The question is at which share of S replaced by Se the lattice parameter a of NbS2 (CdI2 type) reaches 3.3782 Å, within 0.0007 Å. Calculations with r2SCAN+D3(BJ) in the unnamed plane-wave code answer it. Runs are possible only at the following settings: 0, 2.78, 5.56 and 12.5 %.

At 0 %, the first run gives 3.3688 Å.

Run 1 used the outermost setting. The value was below the target. Settings past this end do not exist. The search therefore continues inward with 2.78 %. This run gives 3.3750 Å.

The target is still ahead in the same direction. The run at 5.56 % gives 3.3784 Å.

At 5.56 % the value is 3.3784 Å. This is close enough to 3.3782 Å. In total, three runs were made.